For SiC (zinc blende), the strain along [001] under uniaxial stress is sought at which the mean nearest-neighbour distance equals 1.8908 Å within a tolerance of 0.0008 Å. The calculations are done with PET-OMat-S in UPET. Only the settings -2.4, -1.2, 0, +1.2 and +2.4 % are available for the runs.

The initial calculation at 0 % yields 1.8949 Å. The result so far is too high, and since stretching a crystal usually moves its atoms apart, the setting −1.2 % is the appropriate next step. It gives 1.8912 Å. The target is thus met within the tolerance, and the search concludes after two runs.